Finding the strain along [0001] under uniaxial stress that gives BaTiO3 (R3m) the uniaxial stress we want

The question here is at which strain along [0001] under uniaxial stress the uniaxial stress of BaTiO3 (R3m) reaches -4.020 GPa, within 0.400 GPa. We'll answer it with PBEsol calculations in GPAW. We can only run it at -1.6, -0.8, +0.8 and +1.6 %, so those are the settings to pick from.

We start at +1.6 % and get 3.598 GPa. So far the result is too high. The physics helps here: more stretching needs more tensile stress. Following that, we pick +0.8 %, which comes out at 1.867 GPa. From a straight line through the last two runs, the target should be around -1.92 %. We run at -1.6 %, the nearest available setting, and get -4.197 GPa. So we're within the tolerance, and that ends the search.